Among 13 crystals of space group Pm that contain nitrogen, I look for a band gap of 2.69 eV within 0.10 eV. Each candidate is calculated in turn with LAK in VASP. All structures were relaxed with PBE prior to the calculations reported here. Below, the candidates are listed with their mean atomic mass, which is already known.

```json
[
  {"candidate": "GaIn3N4", "mean atomic mass (u)": 58.78},
  {"candidate": "YAl2BN4", "mean atomic mass (u)": 26.21},
  {"candidate": "SiGe5N8", "mean atomic mass (u)": 35.95},
  {"candidate": "Ga3AlN4", "mean atomic mass (u)": 36.52},
  {"candidate": "Al4SbAs2N", "mean atomic mass (u)": 49.19},
  {"candidate": "Al2InBN4", "mean atomic mass (u)": 29.45},
  {"candidate": "HfSi3GeSnN8", "mean atomic mass (u)": 40.44},
  {"candidate": "Ga3BSb4N8", "mean atomic mass (u)": 51.19},
  {"candidate": "GeSn2C3N8", "mean atomic mass (u)": 32.72},
  {"candidate": "Sc3GaN4", "mean atomic mass (u)": 32.58},
  {"candidate": "Ga4SbAs2N", "mean atomic mass (u)": 70.56},
  {"candidate": "In4SbAs2N", "mean atomic mass (u)": 93.11},
  {"candidate": "GaAl3N4", "mean atomic mass (u)": 25.84}
]
```

For crystals of space group Pm that contain nitrogen, earlier results indicate that the band gap is mostly smaller where the mean atomic mass is higher. This guides my choice.

The first candidate is In4SbAs2N, for which I obtain 0.00 eV.

Since the value is too low, the next candidate should have a lower mean atomic mass. I take Ga3BSb4N8 (51.19 u), which yields 0.00 eV.

With the result below the target, I move to GaAl3N4, whose mean atomic mass of 25.84 u is lower. The calculation gives 4.37 eV.

A linear estimate from the last two points gives a mean atomic mass of about 35.59 u. I therefore calculate SiGe5N8, with 35.95 u the closest remaining, and get 3.17 eV.

The last two results, joined by a straight line, place the target at a mean atomic mass of roughly 39.99 u. I take HfSi3GeSnN8, whose mean atomic mass of 40.44 u is closest, and obtain 2.70 eV.

This crystal matches the target of 2.69 eV within the tolerance, so it is the one I was looking for. The search took five runs.